The aim of this series of runs is to find the share of S replaced by Te at which the formation energy of SiS2 (Ibam) reaches -0.77 eV/atom, within 0.04 eV/atom. Each run is an optPBE-vdW calculation in VASP. Runs can be carried out at 0, 25, 50, 75 and 100 % and at no other settings.

At 25 %, the starting point, the calculation yields -0.55 eV/atom. The value is above the target. Since one run alone does not tell in which direction to go, a second one follows at 50 %, giving -0.35 eV/atom. The last change went the wrong way. A run on the other side, at 0 %, returns -0.76 eV/atom. The result falls within the tolerance around the target -0.77 eV/atom, which ended the search after three runs.